Screening crystals that contain gallium by minimum direct gap

Among 12 crystals that contain gallium, we look for one with a minimum direct gap of 1.288 eV ± 0.070 eV. Candidates are calculated one by one with revPBE in GPAW 26.7.0. The crystal structures were relaxed beforehand with PBEsol. The mean atomic mass of each candidate is already known:

| candidate | mean atomic mass (u) |
|---|---|
| Ca2TaGaN4 (P4mm) | 48 |
| AlGaSbP (Pmm2) | 62 |
| Al3Ga2AsP4 (Cm) | 42 |
| ScGaN2 (P-4m2) | 36 |
| GaCuO2 (P6_3/mmc) | 41 |
| AlGa2Sb2As (P3m1) | 81 |
| AlGa2SbP2 (Imm2) | 58 |
| GaBPN (P3m1) | 31 |
| AlGaIn6N8 (P3m1) | 56 |
| GaIn3Cu4O8 (P-3m1) | 50 |
| GaInN2 (P3m1) | 53 |
| GaInAsP (Cm) | 73 |

The choice uses a trend from earlier results for crystals that contain gallium: where the mean atomic mass is higher, the minimum direct gap is mostly smaller. The first candidate is AlGa2Sb2As. Its minimum direct gap comes out as 0.314 eV. The result is below the target. A lower mean atomic mass is needed, so AlGaSbP (62 u) comes next and gives 0.472 eV. The value falls short of the target, so the choice moves to a lower mean atomic mass. Ca2TaGaN4 (48 u) gives 1.327 eV. This crystal meets the target 1.288 eV, and the search ends.